The question addressed here was at which biaxial strain in the (001) plane the c-axis Drude plasma energy of ZrRu (CsCl type) would equal 4.744 eV to within 0.020 eV. It was answered with PBEsol calculations in VASP. The grid of settings comprised -3, -1.5, +1.5 and +3 % only.

The first run, at +1.5 %, gave 4.859 eV.
The value was too high. To establish which way to proceed, a second run was carried out at +3 %, with the result 4.756 eV.
With this result inside the tolerance, the search ended.